Target for this search: a maximum zone-centre phonon frequency without LO shift of 273 cm⁻¹, within 4 cm⁻¹, among 9 crystals with the Heusler structure that contain molybdenum. Candidates are calculated in turn with PET-OMAD-S in UPET.

From earlier calculations, bulk modulus is already known for each candidate:

| candidate | bulk modulus (GPa) |
|---|---|
| TiTaMo2 | 186.3 |
| TaNbMo2 | 207.8 |
| RuWMo2 | 279.1 |
| AlRu2Mo | 251.7 |
| NbWMo2 | 243.7 |
| LiTa2Mo | 168.3 |
| TiNbMo2 | 179.6 |
| TaWMo2 | 252.7 |
| Al2NiMo | 160.7 |

Guiding the choice is a rule from earlier results for crystals with the Heusler structure that contain molybdenum: as bulk modulus rises, maximum zone-centre phonon frequency without LO shift mostly falls.

Starting with TaWMo2, the calculation gives 232 cm⁻¹.

The value lies below the target. A candidate with a lower bulk modulus is needed. NbWMo2, at 243.7 GPa, gives 237 cm⁻¹.

From the last two results, a straight line points to a bulk modulus of about 178.9 GPa. Closest to that is TiNbMo2, with 179.6 GPa, which gives 273 cm⁻¹.

This crystal is the one that was looked for, and the search ends here.